### Adjusting the band gap of Si (diamond) by varying the thickness of a hydrogen-capped film with (110) faces

At which thickness of a hydrogen-capped film with (110) faces does the band gap of Si (diamond) reach 1.024 eV, within 0.040 eV? This is answered by calculations with optB88-vdW in SIESTA. Calculations are available only at the following settings: 3.8, 7.7, 11.5 and 15.4 Å.

A first calculation at 7.7 Å returns 1.356 eV. This is too high. One run does not show which way to move, so a second run is made at 15.4 Å. It gives 1.019 eV. With this the target of 1.024 eV is met within the tolerance, and the search is complete.